The biaxial strain in the (001) plane at which the maximum atomic spin moment of ZrHf2V (Imm2) comes to 1.464 μB, within 0.020 μB, is sought. Calculations were performed with PBE in GPAW. No settings other than -1, -0.5, 0, +0.5 and +1 % were considered in the calculations.

A first run is made at 0 %. It gives 1.392 μB. As the value is too low and a single run gives no direction, a further run at -1 % is required. It gives 1.267 μB.

The target is estimated at about +0.58 % by a straight line through the two latest runs. The nearest setting that can be used is +0.5 %, and it gives 1.453 μB. The target 1.464 μB is thereby reached within the tolerance, and no further runs were made.